A search of crystals that contain silicon for a specified minimum direct gap

This section identifies a crystal among 12 crystals that contain silicon whose minimum direct gap equals 1.494 eV within 0.200 eV. Each candidate is calculated in turn with r2SCAN in VASP. Before computing these values, we optimize the structures with LDA.

The table below lists the mean atomic mass, which we know in advance for all candidates.

```json
[
  {"candidate": "MgSiP2", "structure": "Pna2_1", "mean atomic mass (u)": 29},
  {"candidate": "SnSiO4", "structure": "Cmmm", "mean atomic mass (u)": 35},
  {"candidate": "Si3GeO8", "structure": "C2", "mean atomic mass (u)": 24},
  {"candidate": "Mg2SiGeN4", "structure": "Pc", "mean atomic mass (u)": 26},
  {"candidate": "Si2Ge", "structure": "P3m1", "mean atomic mass (u)": 43},
  {"candidate": "In2Cd3SiO8", "structure": "Cm", "mean atomic mass (u)": 52},
  {"candidate": "Si2SnO6", "structure": "C222", "mean atomic mass (u)": 30},
  {"candidate": "SiGe5N8", "structure": "I-4", "mean atomic mass (u)": 36},
  {"candidate": "Sc2Cd3SiO8", "structure": "Cm", "mean atomic mass (u)": 42},
  {"candidate": "HfSi7C8", "structure": "P3m1", "mean atomic mass (u)": 29},
  {"candidate": "SiO2", "structure": "P6_222", "mean atomic mass (u)": 20},
  {"candidate": "SiC", "structure": "R-3m", "mean atomic mass (u)": 20}
]
```

The choice of candidates follows a trend seen in earlier results for crystals that contain silicon. In these, a higher mean atomic mass usually comes with a smaller minimum direct gap.

The first candidate is Si2SnO6, whose minimum direct gap comes out at 4.072 eV.

The value exceeds the target. We therefore choose Si2Ge, whose mean atomic mass is higher at 43 u, and obtain 1.442 eV.

This crystal is therefore the one we look for, and the search ends.